At which biaxial strain in the (0001) plane does the mean nearest-neighbour distance of HfV5CN5 (P3m1) come to 2.0903 Å, within 0.0020 Å? Calculations with PBE in GPAW answer the question. For this question, the data set offers runs at -3.6, -2.4, -1.2 and 0 % and nowhere else.

The first run, at -3.6 %, gives 2.0684 Å.

So far the result is too low. Because stretching a crystal usually moves its atoms apart, the next run uses -1.2 % and obtains 2.0909 Å.

The result is close enough to the target, and no further run is needed.

Interpolating the results, we estimate that exactly 2.0903 Å occurs at about -1.26 %.